The question is which of 12 crystals that contain rubidium reaches a volume per atom of 20.938 Å³, with a tolerance of 0.900 Å³. SevenNet-0 calculations in SevenNet test one candidate at a time. The table gives the mean atomic mass, already known, for every candidate.

```
candidate              mean atomic mass (u)
Rb2ZnSeSO6 (R-3m)                     40.30
CsRb3Li2In2Cl12 (R3m)                 52.91
RbF (CsCl type)                       52.23
RbBiO2 (C2/c)                         81.61
RbSrAu10 (P6/mmm)                    178.57
CsRb3Br2Cl2 (I4/mmm)                  77.50
Rb2MoAsP (Immm)                       74.56
RbNa3F4 (Cmmm)                        28.80
RbTe2O6 (Fd-3m)                       48.52
Rb2HfI2Cl4 (I4/mmm)                   82.78
CsRbScInF6 (F-43m)                    49.21
Rb2BrF (P4/mbm)                       67.46
```

Earlier results for crystals that contain rubidium link mean atomic mass and volume per atom: where the mean atomic mass is higher, the volume per atom is mostly larger. This rule guides the search.

The first candidate is RbNa3F4, and its volume per atom comes out as 15.589 Å³. Too low, so the search moves to a higher mean atomic mass. CsRb3Li2In2Cl12, at 52.91 u, gives 28.482 Å³. A linear estimate puts the target near a mean atomic mass of 38.80 u, so Rb2ZnSeSO6, the nearest remaining at 40.30 u, comes next. The result is 15.899 Å³. The last two results, joined by a straight line, suggest a mean atomic mass of about 45.35 u. Among the remaining crystals, RbTe2O6 at 48.52 u is closest. It gives 16.175 Å³. Since the value is too low, RbF follows, with its higher mean atomic mass of 52.23 u. The result is 20.712 Å³. Its result matches the target of 20.938 Å³ within the tolerance, and the search stops after five runs.